The 12 crystals of space group P4/mmm are searched for a mean nearest-neighbour distance of 2.799 Å, within 0.030 Å, by calculating one candidate at a time with MS2 in GPAW 26.7.0.

The table gives the mean atomic mass, already known, for every candidate.

```
candidate     mean atomic mass (u)
NaLiH2                         8.0
PdPt                         150.8
HfIr                         185.4
Al2Ru                         51.7
BaFe2PbO6                     55.2
Sn2Pb2TeSe2S                 121.2
CaSnSe2                       79.2
LiGa6Pd                       66.5
Pb2SeS                       131.4
TaPt                         188.0
ZnNiCu2                       62.8
PtRh                         149.0
```

For crystals of space group P4/mmm, earlier results link a higher mean atomic mass mostly to a larger mean nearest-neighbour distance. The search uses this to choose candidates.

For BaFe2PbO6, the first candidate, the mean nearest-neighbour distance is 2.097 Å.

To bring the value up, TaPt with a higher mean atomic mass (188.0 u) is calculated next: 2.784 Å.

The result is within the tolerance, and this crystal is the one sought.